# Picking out one of the crystals of space group P3m1 by its maximum zone-centre phonon frequency without LO shift

The task here is to pick out, from 9 crystals of space group P3m1, one with a maximum zone-centre phonon frequency without LO shift of 173.46 cm⁻¹ to within 20.00 cm⁻¹. The maximum zone-centre phonon frequency without LO shift is calculated one crystal after another, using PET-OMat-S in UPET 0.3.1.

For reference, the mean atomic mass of each candidate, known beforehand:

| candidate | mean atomic mass (u) |
|---|---|
| CuAuSnBi | 147.05 |
| Al3CoNiCu | 43.69 |
| Ti2Si3C5 | 24.00 |
| GaIn2P3 | 65.38 |
| HfCrWC3 | 75.06 |
| In2NiAu | 121.33 |
| AlCoCu2 | 53.25 |
| Cr7WN8 | 41.24 |
| Mn4Hg2SeS5 | 71.68 |

For crystals of space group P3m1, previous results show the maximum zone-centre phonon frequency without LO shift is mostly lower where the mean atomic mass is higher. We use this to pick the next candidate.

I started with GaIn2P3, which gives a maximum zone-centre phonon frequency without LO shift of 344.76 cm⁻¹.

The result is above the target, so the next candidate should have a higher mean atomic mass. Mn4Hg2SeS5 has 71.68 u and comes out at 298.37 cm⁻¹.

That's too high, so next is a crystal with a higher mean atomic mass: HfCrWC3, at 75.06 u. It gives 647.10 cm⁻¹.

Against the rule of thumb, HfCrWC3 moved away from the target. Mean atomic mass is a guide, not the whole story. To bring the value down, we pick a crystal whose mean atomic mass is higher: CuAuSnBi, at 147.05 u. The result is 186.88 cm⁻¹.

That matches the target of 173.46 cm⁻¹, and the search is done after four runs.